Screening crystals that contain lanthanum for a target density of states near the Fermi level

Out of 9 crystals that contain lanthanum, I want one whose density of states near the Fermi level comes to 0.36 states/eV per atom within 0.03 states/eV per atom. The calculations use LAK in VASP 6.6.1, and I do them for one candidate at a time. Structural relaxation was done separately, with PBEsol, before the calculations reported here.

The table below gives the known mean atomic mass of each candidate.

| candidate | structure | mean atomic mass (u) |
|---|---|---|
| La2CoO4 | I4/mmm | 57.25 |
| LaScNiO4 | I4mm | 43.79 |
| LaMg2Mn | P4/mmm | 60.61 |
| LaInRh2Bi | I4mm | 133.71 |
| LaMg2Ge2 | P-3m1 | 66.56 |
| LaRhGe3 | I4mm | 91.94 |
| La6InCdC2 | P4/mmm | 108.47 |
| La2HfMnO6 | P4/mmm | 60.72 |
| LaFe2As2 | I4/mmm | 80.09 |

I picked the candidate using earlier results for crystals that contain lanthanum, where the density of states near the Fermi level is mostly higher when the mean atomic mass is higher.

The first candidate is LaMg2Mn, with a density of states near the Fermi level of 0.85 states/eV per atom. Since the result is above the target, I picked a crystal with a lower mean atomic mass: LaScNiO4, at 43.79 u. It gives 0.10 states/eV per atom. A straight line through the last two results puts the target at a mean atomic mass of about 49.62 u. Of the remaining candidates, La2CoO4 comes nearest (57.25 u), and it gives 0.11 states/eV per atom. I am closing this search without a match after three runs. To reach 0.36 states/eV per atom, the results and the search rule put the required mean atomic mass between 57.25 u and 60.61 u, and I have no untried candidate in that interval. The nearest result came from La2CoO4, with 0.11 states/eV per atom.